Candidate by candidate, PBE calculations in GPAW 26.7.0 test 8 crystals that contain bromine for an effective hole mass within 0.04 mₑ of 1.84 mₑ. A prior relaxation with r2SCAN fixes the crystal structures used here.

Earlier calculations already give the band gap of each candidate, listed below.

| candidate | band gap (eV) |
|---|---|
| SnPbBr2F2 (P4mm) | 2.08 |
| NaBrO3 (R3m) | 3.52 |
| LiBrO3 (R3m) | 3.82 |
| Cu2AgBr3 (Cmcm) | 0.77 |
| CsCu2Br3 (Cmcm) | 1.47 |
| PbBrCl (P4/nmm) | 2.52 |
| TlBr (Cmcm) | 2.08 |
| TlCu2Br3 (Cmcm) | 1.81 |

For crystals that contain bromine, earlier results link the two properties in opposite directions: where the band gap is larger, the effective hole mass is mostly smaller. That pattern steers the search. The search starts with SnPbBr2F2. Its effective hole mass is 1.39 mₑ. That is too low, so we pick a crystal with a smaller band gap: TlCu2Br3, with 1.81 eV. It gives 1.15 mₑ. Against expectation, TlCu2Br3 takes the result further from the target. The band gap clearly does not settle everything, and the search goes on. Since the value lies below the target, we choose CsCu2Br3 for its smaller band gap, 1.47 eV. Its result is 1.83 mₑ. With that, the search finds its crystal and ends.